This entry tracks a search for the strain along [100] under uniaxial stress that brings the band gap of Si3Ge5 (Cm) to 0.96 eV, within 0.02 eV, using HSE06@PBE calculations in GPAW. Structures were relaxed with PBEsol first, and the properties were then calculated on those fixed structures with a different method. Bear in mind that we can only look at 0, +1.5, +3 and +4.5 %, since those are the settings for which runs can be done here.

At 0 %, the starting point, the result is 1.03 eV.

The first run sat at one end of the available settings and its value came out too high. That leaves only the settings on one side, so the next run uses +3 %, which gives 0.78 eV.

A straight line through the last two runs reaches the target at about +0.8 %. The nearest available setting is +1.5 %, which gives 0.92 eV.

Here the available settings are simply too coarse. The target of 0.96 eV falls between neighbouring settings 0 % and +1.5 %, and neither result is within the tolerance. Interpolating in a straight line gives about +1.0 %. The closest actual result is 0.92 eV, for +1.5 %.